At which pressure does the band gap of Cs2AgBiBr6 (Fm-3m) reach 1.08 eV, within 0.01 eV? We answer this with PBEsol calculations in the unnamed code. Runs are restricted to -2, -1, 0, 0.3, 0.7, 1.5, 3, 5, 7.5 and 10 GPa, and no other settings can be requested.

A first run at 0 GPa yields 1.10 eV. Too high, but one run alone gives no direction. A second run at 0.7 GPa gives 1.05 eV. A straight line through the two latest runs hits the target near 0.28 GPa, so the next run is at 0.3 GPa. It gives 1.08 eV. This is within the tolerance, so the search ends.